It is asked which of 8 crystals of space group P6_3/mmc has a density of 4.2 g/cm³, within 0.1 g/cm³. The density is calculated with optB88-vdW in CP2K 2026.2 for one candidate at a time. The following table gives the mean atomic mass of the candidates, which is available before any calculation is made.

```
candidate  mean atomic mass (u)
Ge                         72.6
Li2CuAs                    38.1
Li2CuP                     27.1
CaGa2                      59.8
BP                         20.9
Li2CuSb                    49.8
GaInS3                     56.1
NaAuTe                    115.9
```

For crystals of space group P6_3/mmc, a higher mean atomic mass has mostly been found to go with a higher density in earlier results, and the choice of the next candidate is guided accordingly. The calculation is first performed for Li2CuSb, yielding a density of 4.4 g/cm³. Since the value exceeds the target, a candidate with a lower mean atomic mass is chosen, namely Li2CuAs (38.1 u). The calculation yields 4.1 g/cm³. The target is met by Li2CuAs, for which 4.1 g/cm³ is obtained. In all, two runs were required.